MACE-MPA-0 calculations in MACE 0.3.16 locate the biaxial strain in the (0001) plane that gives Mg2TiGeO6 (R3) a density of 4.16 g/cm³, within 0.01 g/cm³. The available runs cover -1.6, -0.8, 0, +0.8 and +1.6 % and no settings in between.

At 0 %, the first run yields 4.25 g/cm³. The current result is too high, and stretching a crystal usually lowers its density. The search therefore tries +1.6 % next and obtains 4.16 g/cm³. That meets the target of 4.16 g/cm³ within the tolerance, and the search stops.